Search over the shear strain between [010] and [001] for a target mean nearest-neighbour distance of Fe3Ni7PdPt (Pmmm)

This search looked for the shear strain between [010] and [001] that gave Fe3Ni7PdPt (Pmmm) a mean nearest-neighbour distance of 2.4377 Å, within 0.0030 Å. The mean nearest-neighbour distance was calculated with PBEsol, using VASP. Runs were possible only at the settings 0, +1.8, +3.6 and +5.4 %, so the calculations were limited to these values.

A first run was made at 0 %. It gave 2.4728 Å. Since the first run had been at the end of the available settings and its value was too high, the remaining candidates all lay on one side. Running +3.6 % next gave 2.4397 Å. The result was within the tolerance, and the search ended here after two runs.